## Selecting from crystals that contain iodine by volume per atom

Which of 11 crystals that contain iodine has a volume per atom of 52.99 Å³, to within 0.80 Å³? Each candidate is calculated in turn with PBE in VASP 6.6.1. Each candidate's mean atomic mass is available beforehand and is given in the table.

```
candidate          mean atomic mass (u)
Cs2LiLaI6 (Fm-3m)                117.31
RbLi2I3 (Immm)                    80.01
NiAgAsI (R3m)                     92.10
PbIBr (P4/nmm)                   138.00
Cs2TlBiI6 (Fm-3m)                144.06
Li2MgI4 (P-42m)                   77.97
CaCdI2F2 (R-3m)                   74.05
Cu3I2Br (Cm)                      87.39
NaYBiI (P4/mmm)                  111.94
PbSb2P2I2 (R3m)                  109.50
CsTlIBr2 (P4/mmm)                124.80
```

Candidates are picked using a trend seen in earlier results for crystals that contain iodine, where a higher mean atomic mass mostly goes with a larger volume per atom.

Starting with CaCdI2F2, the result is 35.77 Å³.

As the result is too low, the search moves to a higher mean atomic mass, choosing CsTlIBr2 (124.80 u). This gives 43.56 Å³.

This is too low, so a crystal with a higher mean atomic mass is tried next: Cs2TlBiI6, whose mean atomic mass is 144.06 u. It gives 53.14 Å³.

This crystal is therefore the one that was looked for, and no further candidates need checking.